### Minimum direct gap among crystals that contain nitrogen

The question was which of 8 crystals that contain nitrogen had a minimum direct gap of 3.004 eV, within 0.070 eV. The minimum direct gap was calculated for one candidate at a time with DD-RSH-CAM in VASP. The calculations used structures previously relaxed with r2SCAN. Below, the already known mean atomic mass is listed for every candidate.

| candidate | structure | mean atomic mass (u) |
|---|---|---|
| Al2In3N5 | I-4m2 | 46.85 |
| Sc3GaN4 | R-3m | 32.58 |
| Al2GaP2N | Imm2 | 33.27 |
| BaMg2N2 | P-3m1 | 42.79 |
| InBN2 | P-4m2 | 38.41 |
| GaAl3N4 | R-3m | 25.84 |
| Si2PN3 | P2_1 | 21.53 |
| MgScNO | P4/mmm | 24.82 |

In earlier results for crystals that contain nitrogen, those with a higher mean atomic mass tended to have a smaller minimum direct gap. Candidates were chosen with this in mind. For the first candidate, Al2GaP2N, the result was 1.587 eV. The value lay below the target, so MgScNO, with a lower mean atomic mass (24.82 u), followed. It gave 2.353 eV. Since the value fell short of the target, the next candidate was Si2PN3, with a lower mean atomic mass of 21.53 u. Its result was 3.638 eV. After three runs, the search ended without a match. The results so far and the rule that guided the search placed the mean atomic mass of the wanted crystal between 21.53 u and 24.82 u, but none of the untried candidates fell in that range. The closest result was that of Si2PN3, at 3.638 eV.